Target: a bulk modulus of 33.40 GPa, within 8.00 GPa, among 10 crystals of space group Cmcm. Each candidate is calculated in turn with PBEsol in the unnamed plane-wave code.

Values of volume per atom from earlier calculations are given for each candidate in the table below.

```
candidate  volume per atom (Å³)
MoO3                      14.10
Al2SiO5                    9.29
ThAu                      25.12
K2CrO4                    17.65
Zr2HfAlN                  16.86
SrCuSeO                   19.71
Y2TlCuS4                  22.03
Nb3Mo                     16.84
Rh2W                      14.09
RbBF4                     18.15
```

Previous results for crystals of space group Cmcm indicate that a larger volume per atom mostly comes with a lower bulk modulus. Candidates were chosen with this in mind. A first calculation, for Al2SiO5, gives 222.38 GPa. The result is too high, so a crystal with a larger volume per atom is taken next: K2CrO4, with 17.65 Å³. It gives 29.93 GPa. The crystal sought has been found.